# Setting the biaxial strain in the (001) plane for a given band gap of WMoS4 (Pm)

It is to be determined at which biaxial strain in the (001) plane a band gap of 1.336 eV ± 0.020 eV is obtained for WMoS4 (Pm). GFN1-xTB calculations are run in tblite for this. Only the settings -1, -0.5, 0, +0.5 and +1 % can be used for the runs.

The search is started at 0 %, where 1.432 eV results.

Too high a value is found, but one run does not show the direction. A second run at -1 % gives 1.584 eV.

Linear estimation from the last two runs points to about +0.63 %, so +0.5 % is used as the nearest setting. This yields 1.343 eV.

This result is accepted, as it falls within the tolerance of the target. The search required three runs.